The question was at which biaxial strain in the (010) plane the in-plane stress of H4C9N2O (C2/m) reaches 0.72 GPa, within 0.06 GPa. It was answered by calculations with PET-OMat-S+D3(BJ) in UPET. Runs can only be carried out at the following settings: -2, -1, +1 and +2 %.

The search was started at -2 %, where -0.74 GPa was obtained. The run so far gave a value that is too low, and more stretching needs more tensile stress. This points towards +1 %, which was run next and gave 0.57 GPa. The step brought the value closer, but not close enough, so +2 % was tried next, further in the same direction. It gave 0.88 GPa. The target of 0.72 GPa could not be met within the tolerance. It falls between the results for +1 % and +2 %, two neighbouring settings, and of these +1 % is closer, with 0.57 GPa. Interpolating linearly between the two results places the target at about +1.5 %.